## Which biaxial strain in the (0001) plane brings Ge2As2Te5 (P-3m1) to the wanted mean nearest-neighbour distance?

We calculate the mean nearest-neighbour distance of Ge2As2Te5 (P-3m1) with rev-vdW-DF2 in Quantum ESPRESSO at several values of the biaxial strain in the (0001) plane, and stop when it reaches 2.891 Å within 0.002 Å. At present the workflow accepts just the settings -3, -2, -1 and 0 %.

The first run, at -3 %, gives 2.881 Å. The result so far is too low. Since stretching a crystal usually moves its atoms apart, the search moves to -2 %, which gives 2.892 Å. That meets the tolerance, and the search for 2.891 Å ends here.